**Finding the biaxial strain in the (001) plane that gives Al8CuAg3 (C222) the wanted volume per atom**

Here the target is a volume per atom of 16.55 Å³ for Al8CuAg3 (C222), within 0.02 Å³, and the quantity we vary is the biaxial strain in the (001) plane. Calculations are done with PET-OMAD-S in UPET. Keep in mind that calculations are available only at -1.6, -0.8, 0, +0.8 and +1.6 %, so the answer has to be one of these settings.

The calculation at −1.6 % comes out at 16.32 Å³. So far the result is too low. Recall that stretching a crystal usually gives it more volume. Following that, we try 0 % next and obtain 16.55 Å³. That is close enough to the target of 16.55 Å³, and the search ends after two runs.